# Which biaxial strain in the (001) plane brings the volume per atom of Rb2Se (antifluorite) to a set value?

We look for the biaxial strain in the (001) plane that brings the volume per atom of Rb2Se (antifluorite) to 42.5 Å³, with a tolerance of 0.1 Å³. Each run uses PET-MAD-S 1.6 in UPET. Only the settings -1.2, 0, +1.2 and +2.4 % are available for runs.

At 0 %, the first calculation yields 43.2 Å³.

So far the result is too high. We know that stretching a crystal usually gives it more volume. This tells us which side to search, and the next run uses −1.2 %, which gives 42.5 Å³.

That meets the target within the tolerance. The search ends here, after two runs.